### Effect of biaxial strain in the (001) plane on the density of Ba2IrO4 (I4/mmm), with a target value in view

Question: what biaxial strain in the (001) plane gives Ba2IrO4 (I4/mmm) a density of 8.03 g/cm³, within 0.02 g/cm³? The runs below use PET-OMat-S as implemented in UPET. I can run calculations only at the following settings: -2, -1, 0, +1 and +2 %.

The first run, at 0 %, gives 7.91 g/cm³. Result so far: too low. It is known that stretching a crystal usually lowers its density, which points to -2 %. That run gives 8.13 g/cm³. The linear estimate from the last two runs is about -1.1 %. I run the closest setting, -1 %, and get 8.02 g/cm³. This result lies within the tolerance of the target, and I stop after three runs.